Finding the strain along [11-20] under uniaxial stress at which MoP (WC type) reaches a given density

We wish to determine the strain along [11-20] under uniaxial stress for which MoP (WC type) has a density of 7.21 g/cm³, allowing a tolerance of 0.01 g/cm³. Each trial is a calculation with PBE, carried out in CP2K. Calculations are available only at the following settings: -3, -2, -1 and 0 %.

At 0 %, the initial run gives 7.17 g/cm³. We know from physics that stretching a crystal usually lowers its density. With the present value too low, the appropriate next setting is −1 %, and the calculation there gives 7.21 g/cm³. This lies within the tolerance of the target, and the search ends here after two runs.